Which strain along [001] under uniaxial stress gives Ni3PtSi3Ge (Pm) a uniaxial stress of -1.233 GPa, within 0.300 GPa? We answer this with SevenNet-l3i5 calculations in SevenNet. Here the calculation accepts only a few settings, namely -3, -1.5, +1.5 and +3 %.

We begin at +1.5 %, which gives 1.329 GPa.

The value so far is too high. Since more stretching needs more tensile stress, we move to -3 %, which gives -2.606 GPa.

The last two runs, joined by a straight line, put the target at about -1.4 %. We take -1.5 % as the nearest setting and find -1.297 GPa.

That meets the target: at -1.5 % the value is -1.297 GPa.

All runs from the steps above appear below, listed in the order we made them.

| strain (%) | uniaxial stress (GPa) |
|---|---|
| 1.5 | 1.329 |
| -3 | -2.606 |
| -1.5 | -1.297 |